Which of 11 crystals that contain ruthenium has a net spin moment per atom of 0.22 μB, within 0.03 μB? We calculate the net spin moment per atom for one candidate at a time with PBE in SIESTA 5.4.2. Before these calculations, all structures had been relaxed with PBEsol.

Below is the density of states near the Fermi level for each candidate. These values come from earlier calculations.

```
candidate  structure  DOS within 0.2 eV of the Fermi level (states/eV per atom)
Sr2HfRuO6     P4/mmm                                                      0.468
FeRuBi2O6         R3                                                      0.578
MnRu2Si      Heusler                                                      0.568
Al2RuBiO6         R3                                                      0.424
LaRu2SbO6        R32                                                      0.538
Co3IrRu         I4mm                                                      1.241
V2FeRu        P4/mmm                                                      1.172
Co2NiRu3       P-3m1                                                      1.302
HfRuPb2O6       I4mm                                                      0.288
Sr2ZrRuO6     P4/mmm                                                      0.465
RuWO5           I4mm                                                      0.718
```

The choice follows a trend seen in earlier results for crystals that contain ruthenium. When the density of states near the Fermi level is higher, the net spin moment per atom is mostly larger too.

First candidate: MnRu2Si. Result: 0.75 μB. Too high. We pick a candidate with a lower density of states near the Fermi level, HfRuPb2O6 (0.288 states/eV per atom). The result is 0.20 μB. This crystal is the match. The search took two runs.